**A search over biaxial strain in the (0001) plane for a target elastic constant C33 in ZnSiN2 (R-3m)**

We want to find the biaxial strain in the (0001) plane at which ZnSiN2 (R-3m) has an elastic constant C33 of 531 GPa, to within 4 GPa. The calculations are done with PBEsol in Quantum ESPRESSO 7.5. No settings other than -1.6, -0.8, 0 and +0.8 % can be used for a run.

Run 1 is made at 0 %. Result: 503 GPa. The value is below the target. A single run does not show the direction, so we try +0.8 % next and obtain 484 GPa. The last step went the wrong way. We turn around and try -1.6 %, on the other side. It gives 543 GPa. The last two runs, joined by a straight line, point to roughly -1.11 %. At -0.8 %, the nearest setting available, the result is 522 GPa. No available setting meets the tolerance. The target of 531 GPa falls between the results for the neighbouring settings -1.6 % and -0.8 %, yet both miss it by too much. Closest is -0.8 %, which gave 522 GPa. Interpolating linearly between the two results, the target would be reached at about -1.14 %.